**Finding the pressure that gives RhAgO2 (R-3m) the width of the top valence band we want**

Our goal here is a width of the top valence band of 1.27 eV for RhAgO2 (R-3m), within 0.04 eV. We vary the pressure and calculate each setting with PBEsol in the unnamed plane-wave code. The settings we can actually compute are -2, -1, 0, 3, 7, 30 and 75 GPa, and that is the full list.

At 0 GPa, our first calculation gives 1.07 eV. That lands below the target. To see which way to go, we run a second time at 7 GPa and get 1.26 eV. That falls inside the tolerance around the target, and we are done after two runs.